We searched for the pressure that brought the lattice parameter a of GaCuI4 (P2/m) to 6.22 Å, within 0.01 Å, using r2SCAN+D3(BJ) calculations performed with VASP 6.6.1. The grid of settings comprised 0, 1.5, 3, 4.5 and 6 GPa only.

The first run, at 0 GPa, gave 6.71 Å.

The value obtained so far was too high. Since pressure usually shortens the lattice parameters, the next run used 1.5 GPa, which gave 6.48 Å.

The straight line through the previous two runs crossed the target at about 3.2 GPa. At 3 GPa, the setting nearest to this, the value was 6.35 Å.

From the last two points, a linear estimate put the target at roughly 4.5 GPa. The closest setting, 4.5 GPa, was used next and gave 6.26 Å.

The last step had moved in the right direction but not far enough, so the next run was made further on, at 6 GPa. It gave 6.19 Å.

Between 4.5 GPa and 6 GPa, two adjacent settings, the results enclosed the target of 6.22 Å, but neither came within the tolerance. The closer of the two was 6 GPa, which gave 6.19 Å. By linear interpolation, the target would be reached at about 5.4 GPa.